We have 10 crystals that contain calcium and want the one with a formation energy of -1.839 eV/atom, allowing 0.060 eV/atom. The formation energy is calculated with SevenNet-l3i5 in SevenNet 0.13.0 for one candidate at a time.

We start from the mean nearest-neighbour distance of each candidate, which earlier calculations provide. The values are collected below.

```
candidate  structure  mean nearest-neighbour distance (Å)
CaCu2Ge2      I4/mmm                                 2.61
Ba2CaB2O6       C2/m                                 1.73
CaZn3O4        P-43m                                 2.05
Ca4NbPS8        C2/m                                 2.50
Ca2TeSeO6         Pm                                 1.95
CaCdS2O8        Amm2                                 1.63
CaSn2PbO6     P4/mmm                                 2.21
CaSn2Pb       P4/mmm                                 3.43
Ca2ZrVS6       P-3m1                                 2.49
CaZn2Ga2      P4/nmm                                 2.67
```

Among crystals that contain calcium, earlier results show the formation energy mostly rising with the mean nearest-neighbour distance: a larger mean nearest-neighbour distance usually means a higher formation energy. This guides the search. The first candidate is CaZn3O4, and its formation energy comes out as -1.743 eV/atom. Too high. Next is Ba2CaB2O6, whose mean nearest-neighbour distance is smaller, at 1.73 Å. Its result is -2.856 eV/atom. A linear estimate gives a mean nearest-neighbour distance of about 2.02 Å for the target. The nearest remaining candidate is Ca2TeSeO6 (1.95 Å), which gives -1.871 eV/atom. We are within the tolerance now, so the search stops here with this crystal after three runs.